Task: find the biaxial strain in the (11-20) plane that gave Sc3GaCu2O8 (R-3m) a volume per atom of 11.63 Å³, to within 0.04 Å³. The calculations were done with MACE-MPA-0 in MACE 0.3.16. Calculations were limited to the settings -3, -1.5, 0, +1.5 and +3 %.

We began at 0 % and obtained 11.83 Å³. The result so far was too high. Since stretching a crystal usually gives it more volume, the next run used -1.5 %, which gave 11.63 Å³. The result was close enough to 11.63 Å³, within the tolerance, and the search stopped here.